This search covers 10 crystals of space group Pm. It looks for a maximum zone-centre phonon frequency without LO shift of 330.2 cm⁻¹, within 20.0 cm⁻¹. Each run is a MACE-MPA-0 calculation in MACE for a single candidate. The bulk modulus of each candidate is known from earlier calculations. The values are listed below.

```
candidate    bulk modulus (GPa)
TiSbTe2Se2                   14
VCrB7C                      295
PdPt3TeSe3                   86
Si5Ge5C2                     86
MgZn3Te2Se2                  45
VCo4W3P4                    257
MgZn5Se3S3                   59
CuAg2Sn                      75
Ni4SiSn3                     98
AlCd2Ni                      55
```

The choice of candidates relies on earlier results for crystals of space group Pm. There, the maximum zone-centre phonon frequency without LO shift mostly rises with the bulk modulus. Those with a higher bulk modulus mostly have a higher maximum zone-centre phonon frequency without LO shift.

1. CuAg2Sn is calculated first. It gives 151.9 cm⁻¹.
2. The value lies below the target. So the next candidate should have a higher bulk modulus. Ni4SiSn3 is chosen, at 98 GPa. Its result is 315.9 cm⁻¹.

Its value meets the target of 330.2 cm⁻¹ within the tolerance. The search stops with this crystal.